Selection of crystals of two elements by effective electron mass

Calculations with LDA in ABINIT are used to search 9 crystals of two elements for an effective electron mass of 0.128 mₑ, within 0.020 mₑ. One candidate is calculated at a time. Structural relaxation was carried out in advance with PBEsol, not with the method used for the values reported here.

Values of the minimum direct gap from earlier calculations are available for all candidates and are tabulated below.

```
candidate          minimum direct gap (eV)
BaSe3 (P-42_1m)                      0.949
GaP (zinc blende)                    1.673
SnC (P6_3mc)                         0.935
Cs3Sb (Fm-3m)                        1.038
BN (zinc blende)                     8.788
Li3P (P6_3/mmc)                      2.026
BaS3 (P-42_1m)                       1.260
CuI (zinc blende)                    1.071
CaF2 (fluorite)                      7.325
```

Earlier results for crystals of two elements show that those with a larger minimum direct gap mostly have a larger effective electron mass. This guides the choice of the next candidate. Starting with SnC, the calculation yields an effective electron mass of 0.094 mₑ. The result lies below the target, so GaP is taken next because of its larger minimum direct gap of 1.673 eV. It gives 0.313 mₑ. A linear estimate from the last two results places the target near a minimum direct gap of 1.050 eV. The closest remaining candidate is Cs3Sb, at 1.038 eV. Its result is 0.147 mₑ. This crystal matches the target of 0.128 mₑ within the tolerance. The search ends after three runs.